# The density of C (diamond) as a function of biaxial strain in the (001) plane

To establish the biaxial strain in the (001) plane that gives C (diamond) a density of 3.643 g/cm³, within 0.007 g/cm³, a series of r2SCAN+D3(BJ) calculations is run in VASP. Calculations are available only at -2.25, -1.5, -0.75 and 0 %.

The first run, at 0 %, gives 3.550 g/cm³. The value obtained so far is too low. Since stretching a crystal usually lowers its density, the next setting is -1.5 %, which gives 3.646 g/cm³. With this result inside the tolerance, the search is complete after two runs. Interpolated between the calculated points, exactly 3.643 g/cm³ would be attained at about -1.453 %.